Search over biaxial strain in the (001) plane for MgHgS2 (P-4m2). Target longitudinal speed of sound: 3.935 km/s ± 0.005 km/s. Method PBEsol, program Quantum ESPRESSO. We can compute at -2, -1, 0, +1 and +2 %, and at no setting in between.

Run 1: +1 %, result 3.970 km/s. Result too high, direction unknown. At -1 %: 4.019 km/s. Drawing a line through the last two results gives about +2.4 %. At +2 % the result is 3.932 km/s. This result is close enough to 3.935 km/s, and the search ends.

The table below lists every run from this entry in order of execution.

| strain (%) | longitudinal speed of sound (km/s) |
|---|---|
| 1 | 3.970 |
| -1 | 4.019 |
| 2 | 3.932 |